Li2GeS3 (Cc): share of S replaced by Se required for a target lattice parameter c

At what share of S replaced by Se does the lattice parameter c of Li2GeS3 (Cc) come to 6.852 Å, within 0.020 Å? This is settled by calculations with PBE in GPAW. No settings other than 0, 33.3, 66.7, 83.3 and 100 % were accessible to the calculations.

Starting at 0 %, the result is 6.490 Å. The value from the first run, made at an extreme setting, lies below the target. With the search thus confined to one side, 33.3 % follows and gives 6.558 Å. The step moved toward the target without reaching it. Going further, to 66.7 %, gives 6.600 Å. Continuing in the same direction, the run at 83.3 % gives 6.731 Å. A straight line through the last two runs reaches the target at about 99 %. The nearest available setting, 100 %, gives 6.855 Å. This lies within the tolerance, and the search ends after five runs.